# Finding a crystal with a chosen effective electron mass among crystals of space group Imm2

Using VASP with PBEsol, we calculate the effective electron mass of one candidate at a time until one of the 9 crystals of space group Imm2 comes within 0.020 mₑ of 0.159 mₑ. The table below lists the minimum direct gap of each candidate, taken from earlier calculations.

| candidate | minimum direct gap (eV) |
|---|---|
| Al2GaSbP2 | 0.7 |
| B3PN2 | 0.5 |
| Ga2BP3 | 1.0 |
| BaTi2SnO6 | 1.9 |
| K4HfCO6 | 3.5 |
| Al2GaSb3 | 0.9 |
| Si11Ge3 | 0.4 |
| AlGa4In2P7 | 1.2 |
| Ga2InAsP2 | 0.7 |

Earlier results for crystals of space group Imm2 suggest a trend: a larger minimum direct gap usually comes with a larger effective electron mass. The choice of candidates follows this trend.

We start with AlGa4In2P7. Its effective electron mass is 0.283 mₑ.

The result is above the target, so the next candidate should have a smaller minimum direct gap. We take Al2GaSbP2, whose minimum direct gap is 0.7 eV, and get 0.163 mₑ.

This crystal meets the target of 0.159 mₑ within the tolerance, so it is the one we were looking for. The search took two runs.